### Selection of a crystal by bulk modulus from crystals that contain cadmium

Calculations with PET-OMat-S in UPET were made for one candidate after another, to find among 11 crystals that contain cadmium one with a bulk modulus of 53 GPa within 2 GPa.

The following table gives the volume per atom of the candidates, as found in earlier calculations.

| candidate | structure | volume per atom (Å³) |
|---|---|---|
| MgCd2Se2S | P-3m1 | 21.834 |
| HgCdSe2 | P-4m2 | 30.373 |
| MgCdS2 | P-4m2 | 24.577 |
| Cd2Hg2SeS3 | Amm2 | 27.483 |
| Cd3HgSe2S2 | Pmm2 | 28.193 |
| MgZn2CdSe3S | Cm | 25.043 |
| Mg2ZnCdO4 | P3m1 | 13.395 |
| Zn3Cd2Te2S3 | R3m | 26.199 |
| CdSnSeO2 | P4/mmm | 18.302 |
| MgCd2Te2S | Imm2 | 31.695 |
| Cd5HgTe5S | Cm | 34.574 |

Among crystals that contain cadmium, a larger volume per atom had mostly gone with a lower bulk modulus in earlier results, and the candidates were chosen accordingly.

The first candidate was Cd5HgTe5S, with a bulk modulus of 36 GPa.

A result that low called for a smaller volume per atom. The next candidate, HgCdSe2, with a volume per atom of 30.373 Å³, gave 42 GPa.

From the last two results, a straight line gave a volume per atom of roughly 22.671 Å³ for the target. MgCd2Se2S, with 21.834 Å³, was nearest among those left and gave 66 GPa.

A straight line through the last two results put the target at a volume per atom of about 26.459 Å³. Of the remaining candidates, Zn3Cd2Te2S3 (26.199 Å³) came nearest and gave 48 GPa.

Following a straight line through the two latest results, the target lay at a volume per atom of about 24.986 Å³. MgZn2CdSe3S, at 25.043 Å³, was the nearest of those left and gave 52 GPa.

This crystal met the tolerance, and the search stopped after five runs.